The target is a maximum zone-centre vibration frequency of 259 cm⁻¹ for CdTe (wurtzite), within 4 cm⁻¹. The setting to vary is the share of Cd replaced by Mg. Each run uses PBEsol in VASP. We can run the calculation at 0, 25, 50, 75 and 100 %, and at no other setting.

The first run is at 25 %. It gives 252 cm⁻¹.

The value lies below the target. The direction is not yet known. So we try 50 %, which gives 261 cm⁻¹.

This matches the target of 259 cm⁻¹ within the tolerance. The search ends after two runs.

An interpolation between the runs puts exactly 259 cm⁻¹ at about 44.4 %.